Screening niobium vacancies in crystals that contain carbon by defect formation energy

Among 15 niobium vacancies in crystals that contain carbon, one with a defect formation energy of 6.20 eV is sought, within 0.20 eV. The defect formation energy comes from PBEsol runs in VASP 6.6.1, one candidate after the other. From earlier calculations, the maximum shift of a host atom is known for every candidate:

| candidate | crystal structure | defect | max. shift of a host atom (Å) |
|---|---|---|---|
| HfNbC2 | R-3m | Nb vacancy, cell of 27 atoms | 0.098 |
| TiTa2NbC4 | P2/m | Nb vacancy, cell of 31 atoms | 0.112 |
| TaNb2CN2 | P-6m2 | Nb vacancy, +1.5% biaxial strain in the (0001) plane, cell of 23 atoms | 0.149 |
| TaNb5C2N4 | Cm | Nb vacancy (site 5 of 5), cell of 23 atoms | 0.120 |
| Nb2CN | P-3m1 | Nb vacancy, cell of 35 atoms | 0.118 |
| NbSiC2 | P3m1 | Nb vacancy (site 1 of 2), cell of 31 atoms | 0.111 |
| HfNb3C4 | R-3m | Nb vacancy (site 1 of 2), cell of 31 atoms | 0.061 |
| ZrNb2CN2 | I4/mmm | Nb vacancy, cell of 29 atoms | 0.177 |
| TiTaNbC3 | P3m1 | Nb vacancy, cell of 23 atoms | 0.064 |
| TiNb4CN4 | C2/m | Nb vacancy (next to 2 C and 4 N), cell of 29 atoms | 0.147 |
| Ta4NbC5 | R-3m | Nb vacancy, cell of 39 atoms | 0.075 |
| Ta2Nb4C3 | C2/m | Nb vacancy (site 2 of 2), cell of 26 atoms | 0.067 |
| TiNbCN | R3m | Nb vacancy, cell of 27 atoms | 0.130 |
| Ta2NbC3 | I4/mmm | Nb vacancy, cell of 29 atoms | 0.115 |
| ZrNbCN | P3m1 | Nb vacancy, cell of 35 atoms | 0.130 |

The choice is guided by earlier results for niobium vacancies in crystals that contain carbon: where the maximum shift of a host atom is larger, the defect formation energy is mostly lower. For the Nb vacancy in Ta2Nb4C3, the first candidate, the defect formation energy comes out as 5.39 eV. Too low. Next comes the Nb vacancy in HfNb3C4, with a smaller maximum shift of a host atom of 0.061 Å. Result: 6.22 eV. That matches 6.20 eV within the tolerance. The search stops after two runs.